## YB2 (P6/mmm): reaching a set c-axis thermal expansion coefficient at 300 K by adjusting pressure

The aim of this search is the pressure that brings the c-axis thermal expansion coefficient at 300 K of YB2 (P6/mmm) to 7.1 ×10⁻⁶/K within 0.1 ×10⁻⁶/K. All runs use PBEsol in VASP. Runs are possible only at 0, 4, 8 and 12 GPa, so the answer has to come from these settings.

At 0 GPa I get 7.5 ×10⁻⁶/K. Since the first value, taken at one end of the available settings, was too high, the remaining candidates all lie on a single side. Next comes 8 GPa, and it gives 6.3 ×10⁻⁶/K. The linear estimate from the last two runs is about 2.7 GPa. At 4 GPa, the nearest setting I can use, the result is 6.8 ×10⁻⁶/K. The results for 0 GPa and 4 GPa, two neighbouring settings, bracket the target of 7.1 ×10⁻⁶/K, but both are outside the tolerance, so the search ends without a match. My closest result is 6.8 ×10⁻⁶/K, for 4 GPa. A straight line between the two results meets the target at about 2.3 GPa.